The aim is to find, among 11 crystals of space group C2/m, one with a longitudinal speed of sound of 4.3 km/s, give or take 0.2 km/s. Candidates are calculated one by one with PBEsol in Quantum ESPRESSO.

Each candidate's mean atomic mass is already available. Here they are.

```
candidate   mean atomic mass (u)
AlGa2Cu3O6                  37.8
Al2O3                       20.4
Mg2ZnCdS4                   44.3
YIn2Cu3O6                   50.4
ScInN2                      46.9
Mg3As2                      44.6
In2IBr                     109.1
YSc2Al3N6                   28.7
BaMg2SbAs                   76.5
LiCo2AgO4                   37.1
Ca2MgC3N6                   18.7
```

In earlier results for crystals of space group C2/m, a lower longitudinal speed of sound mostly came with a higher mean atomic mass, so the mean atomic mass serves as a guide.

1. We start with AlGa2Cu3O6. Its longitudinal speed of sound comes out at 6.7 km/s.
2. The result is above the target. Moving to a higher mean atomic mass, we try YIn2Cu3O6 (50.4 u), which gives 5.4 km/s.
3. That is too high, so a crystal with a higher mean atomic mass is next: BaMg2SbAs, whose mean atomic mass is 76.5 u. It gives 4.4 km/s.

That is a match, which ends the search after three runs.